Among 13 crystals that contain hafnium, we look for one with a transverse speed of sound of 2.90 km/s, within 0.04 km/s. We calculate candidates one by one with PET-OMAD-S in UPET 0.3.1. Previous calculations supply the volume per atom for all candidates, which the table shows.

\begin{tabular}{lrr}
\hline
candidate & structure & volume per atom (Å³) \\
\hline
Hf3InN4 & Pm-3m & 11.76 \\
Hf2TaC3 & Immm & 11.73 \\
HfAlWC & P-6m2 & 14.39 \\
Hf3NbN4 & C2/m & 11.18 \\
Zr3HfN4 & P-6m2 & 11.63 \\
Hf2TiNbN4 & Pmn2\_1 & 10.64 \\
HfMoPC & P3m1 & 13.41 \\
Hf3Nb2CN4 & R-3m & 11.18 \\
HfMoAs2 & Imm2 & 17.37 \\
HfAlIrRu & F-43m & 15.05 \\
Hf3TiB8 & P6/mmm & 9.44 \\
HfTiN2 & R3m & 13.08 \\
HfV3Si8 & Amm2 & 13.52 \\
\hline
\end{tabular}

Earlier results for crystals that contain hafnium show that those with a larger volume per atom mostly have a lower transverse speed of sound. We use this to guide the choice.

First we calculate Hf2TiNbN4, which gives a transverse speed of sound of 3.62 km/s. The value is too high. Next comes HfV3Si8, whose volume per atom of 13.52 Å³ is larger, and it gives 3.90 km/s. Against the rule of thumb, HfV3Si8 leaves us further from the target, which shows the limits of the volume per atom as a guide. We need a lower value, so we choose HfAlIrRu, with a larger volume per atom of 15.05 Å³. Its result is 2.88 km/s. This is the crystal we are looking for, so the search stops here.